Goal: a density of 3.734 g/cm³ (tolerance 0.007 g/cm³) for Si3Sn (P3m1), by adjusting the biaxial strain in the (0001) plane. Method: r2SCAN in GPAW 26.7.0. I can only run calculations at the following settings: -2.4, -1.6, -0.8 and 0 %.

At 0 %, the first result was 3.586 g/cm³. At this point the result is too low. I know that stretching a crystal usually lowers its density, so the next setting to try is -1.6 %. It gave 3.683 g/cm³. A straight line through the last two runs reaches the target at about -2.44 %. The nearest available setting is -2.4 %, which gave 3.732 g/cm³. The result lies within the tolerance of the target, so no further runs are needed.

The following table gives each run I performed, in the order in which it was done.

| strain (%) | density (g/cm³) |
|---|---|
| 0 | 3.586 |
| -1.6 | 3.683 |
| -2.4 | 3.732 |